**Selecting among films that contain strontium by ionisation energy**

Which of 14 films that contain strontium has an ionisation energy of 3.345 eV, within 0.100 eV? To answer this, the ionisation energy is calculated with PBEsol in GPAW 26.7.0 for one candidate after another. For each candidate, the band gap has been calculated before. These values are collected in the table below.

```
candidate          crystal structure                    film  band gap (eV)
SrHBr(100)                    P4/nmm                  10.5 Å           3.54
SrZn2P2(11-20)                 P-3m1                   4.0 Å           1.51
SrCaTi2O6(100)                 I-42m                   5.4 Å           3.27
Sr2MgWO6(100)                   I4/m                  11.1 Å           1.87
BaSrCl4(101)                  P4/mmm                  12.3 Å           5.15
Sr2Zn2SbAsF2(100)                  –  8 Å, Sb at the surface           0.54
SrAgSF(100)                   P4/nmm                   8.1 Å           0.95
BaSrPI(11-20)                    R3m                   4.6 Å           1.39
SrZnNF(100)                   P4/nmm                   3.7 Å           0.96
Sr2PdO3(001)                    Immm                   6.4 Å           0.23
SrClF(11-20)                P6_3/mmc                   8.2 Å           5.30
BaSrHf2O6(100)                 I-42m                   8.7 Å           3.57
SrZnAsF(100)                  P4/nmm                   4.1 Å           0.90
SrZnCdAs2(11-20)                P3m1                   6.5 Å           0.39
```

Among films that contain strontium, a larger band gap has mostly gone together with a higher ionisation energy in earlier results, and the search uses this to choose the next candidate.

Starting with SrHBr(100), the calculated ionisation energy is 5.070 eV. The result is above the target. We therefore move to a crystal with a smaller band gap, namely BaSrPI(11-20) (1.39 eV), which gives 3.285 eV. That value is close enough to 3.345 eV, so this crystal is the one sought, found after two runs.